Solution sheet: pressure and the maximum atomic spin moment of Co2Ni2Pd (R-3m)

Task: find the pressure at which Co2Ni2Pd (R-3m) has a maximum atomic spin moment of 1.82 μB, within 0.01 μB. The runs use PBE in FLEUR. Relaxation of the structures was done earlier, with PBEsol. The choice of setting is limited to 0, 5, 10 and 20 GPa.

We begin at 20 GPa and get 1.74 μB. Run one used an end setting and came out too low. That leaves settings on one side only. Next is 10 GPa, which gives 1.78 μB. From the last two runs, a straight line puts the target at about 0.0 GPa. The nearest setting is 0 GPa. There we get 1.82 μB. This meets the target 1.82 μB. No further runs are needed.

Here are all the runs, in the order in which they were made.

| pressure (GPa) | max. spin moment of an atom (μB) |
|---|---|
| 20 | 1.74 |
| 10 | 1.78 |
| 0 | 1.82 |